For GaAlAs2 (Cm), the lattice parameter b depends on the share of As replaced by P. We look for the setting that gives 3.98 Å, within 0.01 Å, using WC in SIESTA. Only a fixed set of settings can be run: 0, 33.3, 66.7, 83.3 and 100 %.

The first run, at 66.7 %, gives 3.93 Å. That is too low. One run does not show which way to go, so a second run follows at 100 %. It gives 3.88 Å.

A linear estimate from the last two runs puts the target at about 33 %. The closest setting we can use is 33.3 %, and it gives 3.98 Å. That is close enough to 3.98 Å, and we can stop here.